We search 11 crystals that contain hafnium for a formation energy of -0.46 eV/atom, within 0.10 eV/atom, calculating one candidate at a time with PBEsol in VASP 6.6.1.

From earlier calculations, each candidate has the following mean nearest-neighbour distance:

| candidate | mean nearest-neighbour distance (Å) |
|---|---|
| HfTi3N4 (C2/m) | 2.10 |
| Hf3TiO8 (Pmmm) | 2.12 |
| Cs4HfGeCl12 (R-3m) | 2.65 |
| HfNb3N4 (Pmm2) | 2.19 |
| BaZrHfPbO6 (I-4) | 2.21 |
| Hf3Ti3Al2Au (Amm2) | 2.75 |
| Hf2NbC3 (Immm) | 2.26 |
| ZrHfPd2Sn2 (P-4m2) | 2.72 |
| HfMoO4 (Pc) | 2.03 |
| HfTiCu2Ge2 (I4mm) | 2.55 |
| HfCo6Si2Ge4 (P-6m2) | 2.39 |

Among crystals that contain hafnium, a larger mean nearest-neighbour distance mostly goes with a higher formation energy, according to earlier results. This guides our next pick. Our first choice, Hf2NbC3, yields -0.92 eV/atom. That is too low, so we turn to a crystal with a larger mean nearest-neighbour distance: HfCo6Si2Ge4, with 2.39 Å. It gives -0.50 eV/atom. With this crystal the search is complete after two runs, since it is the one we are looking for.